Let us find, among 13 crystals of three elements, one whose transverse speed of sound is 2.845 km/s within 0.100 km/s. We calculate the candidates one by one with PET-OMat-S in UPET 0.3.1.

Here is the mean nearest-neighbour distance of each candidate, taken from earlier calculations.

```
candidate,mean nearest-neighbour distance (Å)
Ta2VC3 (C2/c),2.144
Sb2Te2Se (Pm),2.949
YScN2 (Imma),2.340
Ni2SiGe (P2_1),2.370
FeCo2Si (Heusler),2.433
Ti3Al8Mo (Imm2),2.713
VWSi (I4mm),2.646
CsV2P2 (I4/mmm),2.647
La3LuS4 (Pm-3m),2.887
FeCoNi6 (P4/mmm),2.484
BaSrGe (half-Heusler),3.417
YNiIr (Imma),2.720
InPd2Sb (P4/mmm),2.908
```

Earlier results for crystals of three elements show that those with a larger mean nearest-neighbour distance mostly have a lower transverse speed of sound. We use this to guide the choice.

The first candidate is FeCo2Si. Its transverse speed of sound comes out as 2.956 km/s. That's above the target. Next is FeCoNi6, whose mean nearest-neighbour distance is larger at 2.484 Å, and it gives 3.240 km/s. The value for FeCoNi6 went the wrong way. This shows that the mean nearest-neighbour distance is only a rough guide. Since the result exceeds the target, the next candidate has a larger mean nearest-neighbour distance. This is VWSi (2.646 Å), which gives 2.848 km/s. That matches the target of 2.845 km/s, so the search ends with this crystal.